Which of 13 crystals of space group P3m1 has a band gap of 1.77 eV, within 0.09 eV? To find out, I calculated the band gap for one candidate at a time. I used optB88-vdW in VASP 6.6.1. These calculations start from structures that had already been relaxed with PBEsol.

The table below shows the known mean atomic mass of each candidate.

| candidate | mean atomic mass (u) |
|---|---|
| ScAlInN3 | 38.1 |
| Ba2NiPtO6 | 62.4 |
| Al2AsP | 40.0 |
| Cd2SeS | 84.0 |
| CoNiPd | 74.7 |
| SiC | 20.0 |
| AlGaIn4Sb2As4 | 91.6 |
| TaNb3Cr8 | 73.0 |
| LaLuO3 | 72.4 |
| CoNiRuSi6 | 43.0 |
| Cd6Te5Se | 116.0 |
| GaInSbAs | 95.3 |
| GePb2C | 124.8 |

Earlier results for crystals of space group P3m1 show a trend. Those with a higher mean atomic mass mostly have a smaller band gap. We use this to guide the choice. The first candidate is GePb2C. Its band gap comes out as 0.00 eV. This is too low. The next choice is TaNb3Cr8, which has a lower mean atomic mass of 73.0 u. Its result is 0.00 eV. The last result is below the target. So I looked for a lower mean atomic mass. SiC has a mean atomic mass of 20.0 u and gives 2.17 eV. The last two results define a straight line. On this line, the target lies at a mean atomic mass of about 29.8 u. The next candidate is ScAlInN3, with 38.1 u. It gives 1.74 eV. The target of 1.77 eV is met within the tolerance. The search over crystals took four runs.